## Reaching a set energy above the undeformed crystal in Hf (hcp) by varying the uniaxial strain along x

The question is which uniaxial strain along x gives Hf (hcp) an energy above the undeformed crystal of 3.1 meV/atom, to within 0.6 meV/atom. I answered it with r2SCAN calculations in the unnamed code. Runs are only available at -3, -2.5, -2, -1.5, -1 and -0.5 %.

Starting at -2 %: 5.5 meV/atom. So far the result is too high. Because the energy rises as the crystal is deformed further, the setting moves to -1 %, which gives 1.3 meV/atom. The target is bracketed by -2 % and -1 %. At -1.5 %, between them, the result is 3.0 meV/atom. This is within the tolerance, and the search is done.